Here we ask which of 9 point defects in crystals that contain selenium comes within 0.10 % of a change in volume per atom of 1.72 %. Calculations with PBE+D3(BJ) in GPAW 26.7.0 are run for one candidate after another.

The table below gives the distance to the site's neighbours for each candidate, taken from earlier calculations.

| candidate | crystal structure | defect | mean distance to neighbours (Å) |
|---|---|---|---|
| Al2SeS | P-6m2 | 25% P | 2.257 |
| TiSnSe2S2 | P2/m | Sb-doped, cell of 24 atoms | 2.650 |
| WMoSe2S2 | P-6m2 | Br-doped, cell of 24 atoms | 2.647 |
| TiSe2 | CdI2 type | Al-doped, cell of 27 atoms | 2.537 |
| InSe | P6_3/mmc | 6.25% Pb | 2.854 |
| Sn2SeS3 | P3m1 | Ga-doped, +1% biaxial strain in the (0001) plane, cell of 24 atoms | 2.526 |
| Ga3InTe2Se2 | P3m1 | Ge-doped, cell of 32 atoms | 2.587 |
| Ga2TeSe | P3m1 | Zn-doped, cell of 32 atoms | 2.560 |
| VMoSe2S2 | P3m1 | Sb-doped, cell of 24 atoms | 2.781 |

Among point defects in crystals that contain selenium, a larger distance to the site's neighbours usually goes with a larger change in volume per atom, according to earlier results. This helps us decide which candidate to try next.

1. First up is Br-doped WMoSe2S2. Its change in volume per atom is 1.11 %.
2. That is too low, so next we take a crystal with a larger distance to the site's neighbours: Sb-doped TiSnSe2S2, whose distance to the site's neighbours is 2.650 Å. It gives 0.17 %.
3. The result for Sb-doped TiSnSe2S2 moved away from the target, against the rule of thumb, so distance to the site's neighbours is not all that matters. The search goes on. We are too low, which points to a crystal with a larger distance to the site's neighbours. With 2.781 Å, Sb-doped VMoSe2S2 fits, and it gives -0.05 %.
4. With Sb-doped VMoSe2S2 we ended up further from the target, contrary to the rule of thumb. Clearly distance to the site's neighbours does not decide everything, and we continue. We are too low, which points to a crystal with a larger distance to the site's neighbours. With 2.854 Å, InSe with 6.25% Pb fits, and it gives 1.70 %.

So this crystal is the one we were searching for, and we can stop here.